This section describes a search among 13 crystals of space group R3m that contain tin for one whose density of states near the Fermi level equals 0.23 states/eV per atom, within 0.02 states/eV per atom. Each candidate is calculated individually with PBEsol in CP2K 2026.2.

Earlier calculations provide the mean nearest-neighbour distance for every candidate, as summarised in the following table.

```
candidate,mean nearest-neighbour distance (Å)
SiSn2Pb,2.7123
Ge5Sn4Pb,2.6518
Hf5Ge2SnC2,2.3651
ZrGe5Sn4,2.6284
GeSnPCl,2.7733
Si5Ge2SnC2,2.1306
SiGe5Sn4,2.5995
Nb5Ge2SnC2,2.2966
Si4Ge4SnC,2.3461
CdSnP2,2.5294
Si3Sn2Pb2C3,2.2860
Si3Sn2Pb3,2.7257
Pd5SnPb,2.6721
```

Earlier results for crystals of space group R3m that contain tin show that those with a larger mean nearest-neighbour distance mostly have a lower density of states near the Fermi level. This relation is used to guide the choice of candidates.

1. Si5Ge2SnC2 is taken as the first candidate. The calculated density of states near the Fermi level is 0.28 states/eV per atom.
2. The target has been exceeded, which calls for a larger mean nearest-neighbour distance. The next candidate is Si3Sn2Pb2C3, with 2.2860 Å, and the result is 0.23 states/eV per atom.

The value agrees with the target of 0.23 states/eV per atom within the tolerance, so this crystal is the one being looked for.